Among 10 crystals of space group P6/mmm, one with a degree of spin polarisation near the Fermi level of 55.29 %, within 1.00 %, was sought. Candidates were calculated one after another with PBEsol, using GPAW 26.7.0. Below, each candidate is listed with its volume per atom, taken from earlier calculations.

\begin{tabular}{lr}
\hline
candidate & volume per atom (Å³) \\
\hline
ZnCo & 13.9 \\
SrNi5 & 13.9 \\
Mg2CrB6 & 8.8 \\
CrB2 & 7.4 \\
LiRu3Si2 & 15.4 \\
HfCo3P2 & 12.0 \\
AgRu3Si2 & 15.3 \\
LaRu3Pb2 & 20.5 \\
FePb & 19.1 \\
CeIr3B2 & 13.4 \\
\hline
\end{tabular}

For crystals of space group P6/mmm, earlier results indicated that the degree of spin polarisation near the Fermi level was mostly lower where the volume per atom was larger. This rule guided the search.

SrNi5 was calculated first. Its degree of spin polarisation near the Fermi level was 49.23 %. A candidate with a smaller volume per atom was needed because the result was too low. HfCo3P2, with 12.0 Å³, gave 17.69 %. Against expectation, HfCo3P2 moved the result away from the target, showing that the volume per atom did not settle the matter. To raise the value, CrB2 was calculated next, its volume per atom being 7.4 Å³ and thus smaller. The result was 55.92 %. This crystal matched the target of 55.29 %, and the search was ended after three runs.